# Matching a wanted density for TaCr2WP4 (Amm2) by adjusting the pressure

Find the pressure for which the density of TaCr2WP4 (Amm2) is 9.269 g/cm³, to within 0.020 g/cm³. The density comes from PBEsol calculations in VASP 6.6.1. The available settings are 0, 3, 6 and 9 GPa. There are no runs at any other setting.

At 0 GPa, the result is 9.152 g/cm³.

Current value: too low. The physics says that pressure raises the density, so the next setting is 6 GPa, and it yields 9.398 g/cm³.

A linear estimate from the last two runs gives about 2.9 GPa. The closest available setting is 3 GPa, and it gives 9.278 g/cm³.

That meets the target of 9.269 g/cm³ within the tolerance, which ends the search.